**Matching a wanted elastic constant C44 within crystals of space group P-3m1 that contain platinum**

Which of 11 crystals of space group P-3m1 that contain platinum has an elastic constant C44 of 62.36 GPa, within 2.00 GPa? The elastic constant C44 is computed one candidate at a time with EAM in LAMMPS 22 Jul 2025. Earlier calculations give the mean nearest-neighbour distance of each candidate:

```
candidate  mean nearest-neighbour distance (Å)
Fe8Ni3Pt                                 2.525
Cu9Au2Pt                                 2.600
Co3Pt2                                   2.533
Cu5Pt                                    2.552
Fe2Ni9Pt                                 2.474
Al2CuPt                                  2.550
AlCu2Pt                                  2.619
FePt5                                    2.666
Fe3Co2Pt                                 2.440
Fe2Co3Pt                                 2.423
Co2Ni9Pt                                 2.481
```

Among crystals of space group P-3m1 that contain platinum, those with a larger mean nearest-neighbour distance have mostly had a lower elastic constant C44 in earlier results. That guides which candidate to try.

First up: FePt5, giving 58.17 GPa.

Too low. A smaller mean nearest-neighbour distance should help, so the next candidate is AlCu2Pt, with a mean nearest-neighbour distance of 2.619 Å. It gives 18.82 GPa.

That went against the rule of thumb: AlCu2Pt is further from the target, so more than the mean nearest-neighbour distance matters. As the value fell short of the target, Fe3Co2Pt, whose mean nearest-neighbour distance is smaller at 2.440 Å, was calculated next and gave 69.03 GPa.

A straight line through the last two results puts the target at a mean nearest-neighbour distance of about 2.464 Å. Closest among those left is Fe2Ni9Pt (2.474 Å), which gives 63.38 GPa.

This hits the target: Fe2Ni9Pt at 63.38 GPa, after four runs in total.